The lattice parameter c of ZrSi2GeO8 (C2/m) was to be brought to 4.4515 Å, within 0.0030 Å, by choice of the pressure. The runs used PET-OMat-S in UPET. The set of settings was fixed in advance at 0, 2, 4, 6 and 8 GPa, so runs could be made at these values only.

The search began at 0 GPa, which gave 4.4742 Å.

The next setting, 4 GPa, was chosen on the side indicated by the fact that pressure usually shortens the lattice parameters, as the value so far was too high. It gave 4.4464 Å.

With the target between the values at 0 GPa and 4 GPa, the next run was placed at 2 GPa. It gave 4.4598 Å.

No setting met the tolerance. The target of 4.4515 Å lay between the results for the neighbouring settings 2 GPa and 4 GPa, but neither was close enough. The closer of the two was 4 GPa, with 4.4464 Å. A straight line between the two results reached the target at about 3.2 GPa.

A record of all runs, in the order in which they were performed, is given below.

```
pressure (GPa)   c (Å)
0               4.4742
4               4.4464
2               4.4598
```